We look for the biaxial strain in the (001) plane that brings the in-plane stress of Mg3TeC (Pm-3m) to 0.95 GPa, with a tolerance of 0.20 GPa. The calculations use PET-OMat-S as implemented in UPET. Runs can be carried out at -1.6, -0.8, +0.8 and +1.6 % but not in between or beyond these settings.

We start at +1.6 %, which gives 1.96 GPa. It is well established that more stretching needs more tensile stress. With the current value too high, the sensible next choice is +0.8 %, and it yields 1.04 GPa. Since this lies within the tolerance, no further runs are needed.